**Screening crystals that contain sulfur by band gap**

Goal: a band gap of 2.3 eV, within 0.1 eV, among 8 crystals that contain sulfur. Method: B3PW91 in VASP 6.6.1, applied to one candidate after another. The crystal structures were relaxed beforehand with HSE06.

We already know the mean atomic mass of every candidate. It is listed below:

```
candidate           mean atomic mass (u)
Pt8SeS7 (P1)                         117
MgCdS2 (P3m1)                         50
Pt4Se3S (P-1)                        131
Be2Cd3Se4S (I-4m2)                    70
Pt2SeS (P4_2)                        125
BeS (P4_2/mnm)                        21
PtS (P4_2/m)                         114
ZnS (P6_3mc)                          49
```

For crystals that contain sulfur, mean atomic mass and band gap tend to move in opposite directions. A higher mean atomic mass mostly means a smaller band gap. This trend steers the search.

First candidate: PtS, with a band gap of 1.5 eV.

Below the target, so we move to a lower mean atomic mass. Be2Cd3Se4S (70 u) yields 2.3 eV.

This crystal is the one sought. The search took two runs.